Screening crystals of space group Cmmm by formation energy

Using VASP 6.6.1 with PBE, candidates from 9 crystals of space group Cmmm are calculated one by one until the formation energy matches −0.39 eV/atom within 0.05 eV/atom. Known from earlier calculations, the mean nearest-neighbour distance of each candidate is given in the following table.

```
candidate   mean nearest-neighbour distance (Å)
HfSi3O8                                   1.825
SiGeS2O2                                  2.057
TiSnS2O2                                  2.210
CrW2O9                                    1.866
NbSO                                      2.191
HfSi                                      2.722
TiTa2NbRu4                                2.701
Na7InO4                                   2.320
NbVS4                                     2.374
```

Among crystals of space group Cmmm, earlier results show that a larger mean nearest-neighbour distance mostly goes with a higher formation energy. We use this to choose the next candidate. The first candidate is SiGeS2O2, with a formation energy of −0.77 eV/atom. That is too low, so the next candidate should have a larger mean nearest-neighbour distance: TiSnS2O2, with 2.210 Å. It gives −1.33 eV/atom. For TiSnS2O2, the value moved the wrong way. The mean nearest-neighbour distance alone does not decide the outcome, so we keep going. Since the result is too low, we pick a crystal with a larger mean nearest-neighbour distance, namely TiTa2NbRu4 (2.701 Å), and get −0.39 eV/atom. Since the result lies within the tolerance, the search is over and this crystal is the one sought.